Biaxial strain in the (010) plane as a route to a target strain normal to the plane in ScAl4InN6 (Cm)

Task: find the biaxial strain in the (010) plane that gives ScAl4InN6 (Cm) a strain normal to the plane of -0.51 %, within 0.10 %. The answer comes from PET-MAD-S 1.6 calculations done in UPET. Only -1.5, -0.75, +0.75 and +1.5 % are possible as settings for the runs.

Starting at -1.5 %, the calculation gives 1.19 %. The current result is too high, and a crystal that is stretched in a plane usually gets thinner across it. The search therefore continues with +0.75 %, which gives -0.52 %.

That lies within the tolerance around the target of -0.51 %. The search stops here. An interpolation between the runs puts exactly -0.51 % at about +0.737 %.